A search over the strain along [010] under uniaxial stress for a target mean nearest-neighbour distance of Si3C2 (Cm)

This search targets a mean nearest-neighbour distance of 1.8530 Å (within 0.0005 Å) for Si3C2 (Cm) by varying the strain along [010] under uniaxial stress. All runs use PBE in GPAW 26.7.0. For this question I was limited to -1.6, -0.8, 0, +0.8 and +1.6 %.

I begin at 0 %, where I find 1.8580 Å. At this point my result was too high. It is known that stretching a crystal usually moves its atoms apart, so the next setting I chose was −0.8 %, and it yielded 1.8554 Å. The last two runs, joined by a straight line, put the target at roughly −1.54 %. At −1.6 %, the nearest available setting, I find 1.8528 Å. The result agrees with 1.8530 Å within the tolerance, which concluded the search. In total I made three runs.